**Screening crystals of space group Imm2 that contain silicon for a target formation energy**

Which of 10 crystals of space group Imm2 that contain silicon has a formation energy of -0.4483 eV/atom? A deviation of up to 0.1000 eV/atom is accepted. The formation energy is computed with PBEsol in Quantum ESPRESSO 7.5, for one crystal after another. Earlier calculations provide the starting data. The table lists the volume per atom for each candidate.

<table>
<tr><th>candidate</th><th>volume per atom (Å³)</th></tr>
<tr><td>CsRbSiI5Br</td><td>38.44</td></tr>
<tr><td>Hf2TiSiO8</td><td>10.75</td></tr>
<tr><td>Hf2SiGeO8</td><td>10.60</td></tr>
<tr><td>TiWSi2</td><td>14.41</td></tr>
<tr><td>Si9Sn</td><td>21.20</td></tr>
<tr><td>Hf3Si3N8</td><td>11.12</td></tr>
<tr><td>SrSi6N8</td><td>11.77</td></tr>
<tr><td>CoNiRuSi6</td><td>13.35</td></tr>
<tr><td>Mg2Zn2SiSnO8</td><td>10.56</td></tr>
<tr><td>SiGeSn2O8</td><td>10.42</td></tr>
</table>

The choice of candidates is guided by earlier results for crystals of space group Imm2 that contain silicon. In these, the formation energy is mostly higher when the volume per atom is larger.

The first calculation is for Si9Sn. The formation energy is 0.0471 eV/atom. This result is too high. The next candidate therefore has a smaller volume per atom. It is TiWSi2, with a volume per atom of 14.41 Å³. Its result is -0.3781 eV/atom. The sought crystal has been found. No further candidates are checked.